The biaxial strain in the (110) plane at which the density of Be4AlCu (F-43m) reaches 3.83 g/cm³, within 0.01 g/cm³, is sought here by calculations with PBE in VASP. The settings considered here are restricted to -4.5, -3, -1.5 and 0 %.

At -4.5 %, a value of 3.92 g/cm³ is obtained. It is known that stretching a crystal usually lowers its density. With the current value too high, the calculation was therefore repeated at -3 %, which yielded 3.83 g/cm³. With this value, the target of 3.83 g/cm³ is met within the tolerance, so the search was ended after two runs.